### Which strain along [0001] under uniaxial stress brings CuAuSn2 (P-3m1) to the desired uniaxial stress

At which strain along [0001] under uniaxial stress does the uniaxial stress of CuAuSn2 (P-3m1) reach -4.0 GPa, within 0.3 GPa? To answer this I ran calculations with PET-OMAD-S in UPET 0.3.1. Runs are possible only at the following settings: -3, -1.5, +1.5 and +3 %.

At -1.5 %, the first calculation gave -1.6 GPa. With the result too high, I relied on the fact that more stretching needs more tensile stress. That points towards -3 %, which gave -3.9 GPa. As this is within the tolerance, no further runs were needed. The search took two runs in total.